At which strain along [0001] under uniaxial stress does the density of TiSiC2 (P6_3mc) reach 3.552 g/cm³, within 0.006 g/cm³? You answer this with PBE calculations in Quantum ESPRESSO. You can run the calculation only at -3, -1.5, 0, +1.5 and +3 %.

At 0 %, the first calculation yields 3.510 g/cm³. So far the result is too low. We know that stretching a crystal usually lowers its density. This tells us which side to search, and the next run uses -1.5 %, which gives 3.540 g/cm³. The last step went the right way but not far enough, so the next run goes further, to -3 %. It gives 3.569 g/cm³. No setting reaches the target of 3.552 g/cm³. The neighbouring settings -3 % and -1.5 % give results on either side of it, but neither lies within the tolerance. The closer one is -1.5 %, with 3.540 g/cm³. A straight line between the two results crosses the target at about -2.1 %.